Dependence of the lattice parameter b of CaZn3O4 (Amm2) on share of O replaced by N

The share of O replaced by N required for the lattice parameter b of CaZn3O4 (Amm2) to reach 7.9410 Å, within a tolerance of 0.0040 Å, is located by a series of r2SCAN runs in VASP. No settings other than 0, 6.25, 12.5 and 25 % were available for the calculations.

A value of 7.8801 Å results from the initial calculation at 6.25 %. This falls short of the target, and with only one run available the direction of change is unknown. A run at 12.5 % gives 7.9052 Å.

A linear estimate from the last two runs places the target near 21.4 %, so the closest available setting, 25 %, is used next and yields 7.9385 Å. With this value, the target of 7.9410 Å is reached within the tolerance after three runs, and the search was stopped.